**A search among crystals of space group P6_3mc for a given elastic constant C12**

An elastic constant C12 of 106.1 GPa, within 3.0 GPa, is to be found among 9 crystals of space group P6_3mc. Calculations with SevenNet-l3i5 in SevenNet are carried out for one candidate at a time.

Values of the volume per atom are available from earlier calculations for all candidates and are summarised in the following table.

<table>
<tr><th>candidate</th><th>volume per atom (Å³)</th></tr>
<tr><td>MgZnSe2</td><td>25.38</td></tr>
<tr><td>Ga2InN3</td><td>13.15</td></tr>
<tr><td>LaAuPb</td><td>27.80</td></tr>
<tr><td>VSiC2</td><td>10.83</td></tr>
<tr><td>Ga2InP3</td><td>22.74</td></tr>
<tr><td>MgCd4O5</td><td>16.16</td></tr>
<tr><td>Ga2InAs3</td><td>25.81</td></tr>
<tr><td>ZrSiC2</td><td>13.85</td></tr>
<tr><td>TiSiC2</td><td>11.89</td></tr>
</table>

Earlier results for crystals of space group P6_3mc show that those with a larger volume per atom mostly have a lower elastic constant C12. This is used to guide the choice of candidates. For the first candidate, Ga2InAs3, the calculation gives 34.0 GPa. To raise the result, a crystal with a smaller volume per atom is required, and ZrSiC2, with 13.85 Å³, is selected. It gives 107.3 GPa. The target of 106.1 GPa is met within the tolerance, and the search among the crystals ends here.